A target band gap among crystals of space group C2/c

The aim is to find, among 11 crystals of space group C2/c, a crystal whose band gap comes to 5.42 eV within 0.10 eV. The band gap of one candidate at a time is calculated with HSE06 in VASP. The crystal structures used here had already been relaxed with PBE before these calculations were run.

For every candidate, the mean atomic mass is known in advance and is listed in the following table.

<table>
<tr><th>candidate</th><th>mean atomic mass (u)</th></tr>
<tr><td>Ta2O5</td><td>63</td></tr>
<tr><td>CsFeTe2</td><td>111</td></tr>
<tr><td>KFeTe2</td><td>88</td></tr>
<tr><td>Si2Ge</td><td>43</td></tr>
<tr><td>K2CO3</td><td>23</td></tr>
<tr><td>NbAg3O4</td><td>60</td></tr>
<tr><td>RbFeTe2</td><td>99</td></tr>
<tr><td>Li2TiO3</td><td>18</td></tr>
<tr><td>Nb2O5</td><td>38</td></tr>
<tr><td>SnO2</td><td>50</td></tr>
<tr><td>Pb3TeSe2</td><td>151</td></tr>
</table>

Among crystals of space group C2/c, earlier results indicate that a higher mean atomic mass mostly goes with a smaller band gap, so the search was steered by the mean atomic mass of each candidate.

The search begins with NbAg3O4, and the calculation gives 2.28 eV.

Since the value lies below the target, the search moves to a lower mean atomic mass and takes K2CO3 (23 u), which yields 5.49 eV.

This crystal is the one that was looked for, and the search stopped here.